At which share of Si replaced by Ge does the lattice parameter c of FeSi2 (P4/mmm) come to 5.1609 Å, to within 0.0100 Å? We answer this question with PBEsol calculations in the unnamed plane-wave code. The admissible settings for a run are 0, 25, 50, 75 and 100 %. No other values can be treated.

Starting at 50 %, we obtain 5.2161 Å. This is too high. With a single run the direction is not yet known, so a second run is made at 75 %. It gives 5.2865 Å.

Drawing a straight line through the two most recent points, we expect the target at roughly 30 %. The closest setting we can use is 25 %. It gives 5.1605 Å. The result therefore meets the target within the tolerance. In total, three runs were needed.